### CO2 (P6_222): minimum direct gap against pressure

At which pressure does the minimum direct gap of CO2 (P6_222) reach 7.33 eV, to within 0.01 eV? Calculations with r2SCAN in VASP answer this. No setting other than 0, 3, 6, 9 and 12 GPa can be run.

First run at 0 GPa: the result is 7.04 eV. The first run used the setting at one end of the range, and its value was too low. Only settings on one side remain, so 3 GPa is next. It gives 7.16 eV. A straight line through the last two runs reaches the target at about 7.2 GPa. The nearest available setting, 6 GPa, gives 7.26 eV. The last two runs, joined by a straight line, point to about 8.1 GPa. The run is made at 9 GPa, the nearest setting, and gives 7.34 eV. The result is within the tolerance. The search is complete after four runs.

Summary of every run, earliest first.

| pressure (GPa) | minimum direct gap (eV) |
|---|---|
| 0 | 7.04 |
| 3 | 7.16 |
| 6 | 7.26 |
| 9 | 7.34 |